# Looking through crystals of three elements for a set value of band gap

Aim: find among 11 crystals of three elements one whose band gap is 1.39 eV, within 0.20 eV. Candidates are run one by one with r2SCAN in VASP. The formation energy of each candidate is known from earlier calculations:

```
candidate        formation energy (eV/atom)
Li2CO3 (C2/m)                        -1.951
YAlNi (P-62m)                        -0.613
HgRuP2 (R3m)                          0.092
Al4GeO8 (C2/m)                       -3.016
AgAuI2 (I4/mcm)                       0.063
MgZn4O5 (C2/m)                       -1.855
Si2Ge3Sn3 (Cm)                        0.158
InBN2 (Cm)                           -0.302
TaSN (P2_1/c)                        -1.039
Ti3WO8 (C2/m)                        -3.008
TiNbIr6 (P-6m2)                      -0.716
```

Among crystals of three elements, a higher formation energy has mostly gone with a smaller band gap in earlier results. The search uses this as a guide.

Starting with TaSN: 0.33 eV.

Below target, hence a candidate with a lower formation energy: Li2CO3, with -1.951 eV/atom, giving 5.19 eV.

As the result is above the target, the next candidate should have a higher formation energy. MgZn4O5, at -1.855 eV/atom, comes out at 2.07 eV.

Search closed without a match. On the results so far and the rule guiding the search, the crystal sought should have a formation energy between -1.855 eV/atom and -1.039 eV/atom, but none of the untried candidates falls in that range. The nearest result was that of MgZn4O5, at 2.07 eV.